We used GPAW with LDA to work out which pressure gave ScPbPBr2 (P-6m2) a minimum direct gap of 0.957 eV, allowing 0.020 eV either way. The structures we used had already been relaxed with r2SCAN+rVV10, a different method from the one used here. Only the settings 0, 1.5, 3 and 4.5 GPa are admissible for the calculations.

To begin with we ran at 0 GPa, and the result was 1.075 eV.

That first run, at the outermost setting, gave a value that was too high. Nothing lay past it, so we went the other way to 1.5 GPa, and the result was 0.967 eV. This result was close enough to the target of 0.957 eV, and the search ended after two runs.